For LiO (P6_3/mmc), the pressure is varied until the density comes to 2.43 g/cm³ within 0.01 g/cm³, with each run calculated by PBEsol in Quantum ESPRESSO. For now, the runs are limited to the settings 0, 1.5, 3, 4.5 and 6 GPa.

Starting at 0 GPa, the calculation gives 2.38 g/cm³. Our value at this stage is too low, and pressure raises the density. The next setting is therefore 3 GPa, with a result of 2.47 g/cm³. Next, 1.5 GPa is chosen as the setting nearest to 1.7 GPa, where a straight line through the last two runs meets the target. It gives 2.43 g/cm³. Being within the tolerance, this result concludes the search.